The question is at which share of S replaced by Se the lattice parameter c of Cd2TeS (P3m1) reaches 7.23 Å. A tolerance of 0.01 Å is allowed. Calculations with PBEsol in the unnamed plane-wave code answer it. We can run the calculation at 0, 33.3, 66.7 and 100 %, and at no other setting.

The search begins at 100 %. This gives 7.27 Å.

An extreme setting was tried first. The value there is too high. Only one direction is left open. Setting 33.3 % is run next. It yields 7.18 Å.

A linear estimate puts the target at about 70 %. The closest setting we can use is 66.7 %. This yields 7.23 Å.

This is close enough. The search is complete after three runs.